# Finding the biaxial strain in the (0001) plane that gives TiMoGe2 (P-6m2) a wanted volume per atom

The task: find the biaxial strain in the (0001) plane at which TiMoGe2 (P-6m2) has a volume per atom of 16.09 Å³, to within 0.02 Å³. Each run is an r2SCAN calculation in GPAW. Only the settings 0, +0.8, +1.6 and +2.4 % are available for runs.

At 0 %, the first result is 15.87 Å³. The current value is too low. Since stretching a crystal usually gives it more volume, we choose +0.8 %, and the result is 15.98 Å³. A linear estimate from the last two runs points to about +1.60 %, so we run at +1.6 %, the closest setting, and get 16.09 Å³. That is close enough to 16.09 Å³, so we stop.

All runs described so far are collected in the following table in the order of calculation.

```
strain (%)	volume per atom (Å³)
0	15.87
0.8	15.98
1.6	16.09
```